The task is to find the pressure that gives LiAlO2 (R-3m) a volume per atom of 7.653 Å³. The result may differ from the target by 0.030 Å³. Each run uses PET-OMat-S in UPET 0.3.1. Runs can be carried out at 0, 3, 6 and 12 GPa and at no other settings.

The first setting tried is 0 GPa. The calculation gives 8.255 Å³. The last value was too high. It is known that pressure lowers the volume per atom. We therefore try 6 GPa. With this setting the result is 7.912 Å³. Drawing a straight line through the last two results gives about 10.5 GPa for the target. The nearest setting available is 12 GPa. It yields 7.647 Å³. The result lies within the tolerance. The search took three runs in total.